The in-plane stress of Co5Pd (P-6m2) is to be brought to -5.61 GPa, within 0.80 GPa, by choosing the biaxial strain in the (11-20) plane. Calculations use PBE in VASP 6.6.1. Only the settings -2.4, -1.2, +1.2 and +2.4 % are available for calculation.

A first calculation at +2.4 % gives 7.89 GPa. The last result was too high. The relevant physical fact is that more stretching needs more tensile stress. Accordingly, -1.2 % was chosen next. This run gave -4.17 GPa. The last step moved toward the target without reaching it. Going further, the run at -2.4 % gives -8.25 GPa. The settings -2.4 % and -1.2 % are neighbours among those available. The target of -5.61 GPa lies between their results. Neither result is within the tolerance. The closer one comes from -1.2 %, with -4.17 GPa. A straight line between the two results reaches the target at about -1.6 %.